### Reaching a target lattice parameter c in Ga3Sb3As4P2 (Cm) by adjusting the share of Ga replaced by Al

We seek the share of Ga replaced by Al at which Ga3Sb3As4P2 (Cm) has a lattice parameter c of 9.7217 Å, to within 0.0020 Å. The answer comes from PBEsol calculations run in Quantum ESPRESSO. Runs can be carried out at 0, 33.3, 66.7 and 100 %, and at no other setting.

The search begins at 33.3 %, which yields 9.7061 Å. This value is too low. One run does not show which way to move, so a second run is made at 66.7 %. It gives 9.7204 Å. The target of 9.7217 Å is thus met within the tolerance. The search ends after two runs.